The aim is to find, among 13 lead-doped crystals, one with a substitution energy of -1.316 eV to within 0.100 eV. Each candidate is calculated in turn with PBEsol in the unnamed code.

Below is the change in volume per atom of each candidate, as obtained in earlier calculations.

| candidate | crystal structure | defect | change in volume (%) |
|---|---|---|---|
| Al2In3As5 | R3m | Pb-doped, cell of 40 atoms | 1.172 |
| Fe6Ge2B | P-62m | Pb-doped, cell of 27 atoms | 3.698 |
| LaIrGe | I4_1md | Pb-doped, cell of 30 atoms | 1.925 |
| Y2ScGaN4 | R3m | Pb-doped, cell of 32 atoms | 2.287 |
| Cu2ZnSnS4 | I-42m | Pb-doped, cell of 40 atoms | 4.131 |
| MgSc | CsCl type | Pb-doped, cell of 32 atoms | -0.244 |
| In4BSb3As2 | R3m | Pb-doped, cell of 30 atoms | 1.172 |
| NaMgBO3 | C2/c | Pb-doped, cell of 36 atoms | 6.060 |
| CaAl2O4 | P2_1/m | Pb-doped, cell of 28 atoms | 7.117 |
| GaInTe2 | R-3m | Pb-doped, cell of 52 atoms | 0.585 |
| In | I4/mmm | Pb-doped, cell of 27 atoms | 0.482 |
| TaAlCo2 | Heusler | Pb-doped, cell of 32 atoms | 2.011 |
| Y3InN4 | I4/mmm | Pb-doped, cell of 32 atoms | 1.387 |

Earlier results for lead-doped crystals show that those with a larger change in volume per atom mostly have a higher substitution energy. This guides the choice of candidates. The first candidate is Pb-doped GaInTe2, and its substitution energy comes out as 0.077 eV. Too high. The next choice is Pb-doped MgSc, whose change in volume per atom of -0.244 % is smaller, and its result is -1.264 eV. With this, the crystal that was looked for is found.